For LaYO3 (P3m1), the lattice parameter a depends on the pressure. The search seeks a lattice parameter a of 3.72 Å, within 0.01 Å. The calculations use Quantum ESPRESSO with PBE. The possible settings are 0, 5, 10 and 20 GPa. Values between them were not calculated.

A first calculation at 0 GPa yields 3.82 Å.
The last result was too high. In general, pressure usually shortens the lattice parameters. This led to 10 GPa as the next setting, with a result of 3.76 Å.
The last two runs define a straight line. It meets the target at about 16.7 GPa. The next run is at 20 GPa, the nearest setting. The result is 3.72 Å.
The value is within the tolerance of the target, so the search stopped.